# Selecting from crystals of space group Fd-3m by effective electron mass

Among 13 crystals of space group Fd-3m, we look for one with an effective electron mass of 0.27 mₑ within 0.03 mₑ, calculating candidates one at a time with PBE in Quantum ESPRESSO. The minimum direct gap of each candidate, known from earlier calculations, is listed below.

\begin{tabular}{lr}
\hline
candidate & minimum direct gap (eV) \\
\hline
Ga2Ge2O7 & 0.92 \\
SiO2 & 5.42 \\
Si3N4 & 3.41 \\
WN2 & 0.75 \\
Y2Zr2O7 & 2.93 \\
Hf3N4 & 1.18 \\
Y2Ge2O7 & 3.24 \\
La2Zr2O7 & 4.00 \\
La2Si2O7 & 3.80 \\
Sc2Ti2O7 & 2.36 \\
Zr3N4 & 0.79 \\
Ge3N4 & 1.91 \\
Lu2Ge2O7 & 3.54 \\
\hline
\end{tabular}

Previous results for crystals of space group Fd-3m link a larger minimum direct gap mostly to a larger effective electron mass, and the choice is based on this.

1. Sc2Ti2O7 comes first and gives 1.17 mₑ.
2. This is too high, so a crystal with a smaller minimum direct gap follows: WN2 (0.75 eV), which gives 0.16 mₑ.
3. A straight line through the last two points gives a minimum direct gap of about 0.93 eV. We take Ga2Ge2O7, whose minimum direct gap of 0.92 eV is nearest among those left, and obtain 0.17 mₑ.
4. The value falls short of the target, so Hf3N4, with a larger minimum direct gap of 1.18 eV, comes next and gives 0.28 mₑ.

It is thus the crystal sought, identified after four runs.